# Finding the pressure at which BN (P6_3/mmc) reaches a target band gap

The question is at which pressure the band gap of BN (P6_3/mmc) reaches 3.17 eV, within 0.03 eV. This can be answered with calculations using LDA in CP2K. Runs can be set up at 0, 1.5, 3 and 4.5 GPa, but not at any setting other than these.

I started at 0 GPa, which gives 3.41 eV. The first run used a setting at one end of the range, and its value came out too high. That leaves only the settings on one side, so the next run uses 3 GPa. It gives 3.02 eV.

Drawing a straight line through the last two points puts the target near 1.8 GPa. I used 1.5 GPa, the closest available setting, and got 3.19 eV. That falls within the tolerance around the target, which ends the search.